Value of the biaxial strain in the (11-20) plane for a chosen band gap in AlGa2N3 (P3m1)

At which biaxial strain in the (11-20) plane does the band gap of AlGa2N3 (P3m1) reach 2.48 eV, within 0.02 eV? PBEsol calculations in VASP answer this. Calculations are available only at the following settings: -1, 0, +1 and +2 %.

A first run is made at 0 %. It gives 2.41 eV. The value is too low. With only one run the direction is unknown, so a second run follows at +1 %, giving 2.24 eV. The change moved away from the target. A run on the other side, at −1 %, gives 2.48 eV. The target of 2.48 eV is thus met within the tolerance, and the search stops here.